# Locating a crystal with a chosen elastic constant C13 among crystals of space group P4/mmm

This protocol describes a search through 12 crystals of space group P4/mmm for an elastic constant C13 of 147.89 GPa, within 8.00 GPa. The candidates are calculated one by one with GPAW 26.7.0 at the PBEsol level. Previous calculations provide the formation energy of all candidates, and we summarise them in the table that follows.

| candidate | formation energy (eV/atom) |
|---|---|
| TiAl5Ir | −0.5242 |
| CsCuICl | −0.5216 |
| ZnPt | −0.5705 |
| Mg2ZnCdO4 | −1.8886 |
| NiW | 0.0472 |
| TiAl2Rh | −0.6326 |
| ZnPd | −0.5749 |
| Cs2CuSbF6 | −2.1670 |
| NbAlCo2 | −0.3759 |
| K4HF3 | −2.0854 |
| PtWMo2 | −0.0779 |
| SrPbO2 | −1.9105 |

Earlier results for crystals of space group P4/mmm show that those with a higher formation energy mostly have a higher elastic constant C13. This guides the choice of the next candidate. Run 1: ZnPt, which gives 174.22 GPa. That is too high, so a crystal with a lower formation energy is next: ZnPd, with a formation energy of −0.5749 eV/atom. It gives 153.02 GPa. That meets the target of 147.89 GPa, so the search stops with this crystal.